ZrHfO4 (P-4m2): setting the volume per atom with the strain along [100] under uniaxial stress

We want to find the strain along [100] under uniaxial stress at which ZrHfO4 (P-4m2) has a volume per atom of 11.326 Å³, give or take 0.007 Å³. To find it, we run PBE calculations in VASP. The available settings are limited to -2, -1, 0, +1 and +2 %.

Starting at 0 %, the result is 11.385 Å³. Our current value is too high, and stretching a crystal usually gives it more volume. The search therefore moves to -2 %, which gives 11.323 Å³. The result falls within the tolerance, so the search is finished after two runs. To hit 11.326 Å³ exactly, interpolation between the runs suggests a setting of about -1.90 %.